Among 9 crystals of four elements, I searched for one with a minimum direct gap of 3.10 eV, within 0.10 eV. The calculations used PBEsol in SIESTA 5.4.2, one candidate per run. Earlier calculations give the mean nearest-neighbour distance of each candidate. Here they are:

| candidate | structure | mean nearest-neighbour distance (Å) |
|---|---|---|
| Cs2InAgF6 | Fm-3m | 2.3514 |
| Sc2SiGeO7 | Cm | 1.7597 |
| Zn2CdHg2Te5 | Imm2 | 2.7438 |
| BaZr2SnO6 | P4/mmm | 2.2464 |
| Ba2LaTaO6 | R-3 | 2.1765 |
| BaCdSeO | Cmcm | 2.4699 |
| In2CdGeP4 | I-42m | 2.4341 |
| Ge2Sn2Te3Se | Cm | 2.8614 |
| Ba2TaBiO6 | C2/m | 2.1634 |

The choice was guided by earlier results for crystals of four elements. In those, a larger mean nearest-neighbour distance mostly came with a smaller minimum direct gap.

I started with Ge2Sn2Te3Se, which gives 0.39 eV.

Too low, so I picked BaZr2SnO6, whose mean nearest-neighbour distance is smaller at 2.2464 Å. Its result is 3.06 eV.

That matches the target of 3.10 eV. The search ends with this crystal, after two runs.